Search over pressure for a target band gap in ZnTe (zinc blende)

For ZnTe (zinc blende), we vary the pressure until the band gap matches 2.28 eV within 0.01 eV. All runs use G0W0@PBEsol in VASP. We relax all crystal structures with PBEsol before these calculations. The available settings are limited to 0, 0.5, 1, 1.5 and 2 GPa.

The search begins at 0 GPa, which gives 2.24 eV. Since the first run starts from the edge of the range and gives too low a value, the search can only move one way. The run with 0.5 GPa follows and gives 2.29 eV. This lies within the tolerance of the target, and the search ends here.